## W4MoN5 (P-6m2): the strain normal to the plane as a function of the biaxial strain in the (0001) plane

For W4MoN5 (P-6m2), the strain normal to the plane is to be brought to -1.4 %, within 0.1 %, by varying the biaxial strain in the (0001) plane. Calculations with PBEsol in Quantum ESPRESSO supply the values. Calculations are available only at -2, -1, +1 and +2 %.

The search begins at -1 %, which gives 0.7 %. The current result is too high, and a crystal that is stretched in a plane usually gets thinner across it. This points to +2 % as the next setting. The run there gives -1.3 %. With the target at -1.4 %, the result falls within the tolerance. The search therefore stops.